Target for ZrTaNbVC4 (R3m): a mean nearest-neighbour distance of 2.222 Å, within 0.002 Å. I vary the biaxial strain in the (0001) plane and calculate each setting with PBEsol in the unnamed code. Runs are possible at 0, +1, +2 and +3 % only, so I have to work with those points.

Starting point: 0 %, giving 2.190 Å. Stretching a crystal usually moves its atoms apart. With the current value too low, that points me to +1 %, and the run there gives 2.200 Å. A straight line through the last two runs reaches the target at about +3.2 %. The nearest available setting is +3 %, which gives 2.221 Å. That is inside the tolerance, and I need no further runs.